Find one of 12 crystals of space group Immm whose volume per atom is 14.03 Å³, within 0.30 Å³. You compute the candidates one after another using r2SCAN+D3(BJ)-ATM in the unnamed plane-wave code. You start from the known mean atomic masses of the candidates, listed below.

```
candidate  mean atomic mass (u)
La5As4P                   102.5
Si3SnO8                    27.6
HfTi3O8                    37.5
WSi3O8                     33.0
PtRu2                     132.4
Zr4HfO10                   46.9
PtRh2                     133.6
Zr4GeO10                   39.8
Au2Pt                     196.3
Ir3WO8                     74.0
Ru3WO8                     51.3
Zr4NbO10                   41.2
```

We pick candidates with a simple rule that holds for crystals of space group Immm: a higher mean atomic mass usually comes with a larger volume per atom.

The search begins with Si3SnO8. The calculation yields a volume per atom of 8.81 Å³. That is too low, so the next candidate has a higher mean atomic mass: Ir3WO8, with 74.0 u. It gives 10.82 Å³. A straight line through the two latest results reaches the target at a mean atomic mass of about 148.1 u. The best match left is PtRh2 (133.6 u), and it yields 14.15 Å³. With 14.15 Å³, PtRh2 is close enough to 14.03 Å³, and you stop after three runs.